At which biaxial strain in the (0001) plane does the density of ZnHgSeS (R3m) reach 6.824 g/cm³, within 0.020 g/cm³? Calculations with Stillinger-Weber in LAMMPS can answer this. Runs were possible at a fixed set of settings only. These were -3, -1.5, 0, +1.5 and +3 %.

The first run is at 0 %. It gives 6.585 g/cm³. The search tries -1.5 % next and gets 6.701 g/cm³. The reason for this choice is simple. The value was too low, and stretching a crystal usually lowers its density.

Fitting a straight line to the last two runs gives about -3.1 %. So the next run is at -3 %. It gives 6.818 g/cm³. This is close enough to the target of 6.824 g/cm³. The search stops after three runs.

The following table gathers the runs described above, in the order they were done.

| strain (%) | density (g/cm³) |
|---|---|
| 0 | 6.585 |
| -1.5 | 6.701 |
| -3 | 6.818 |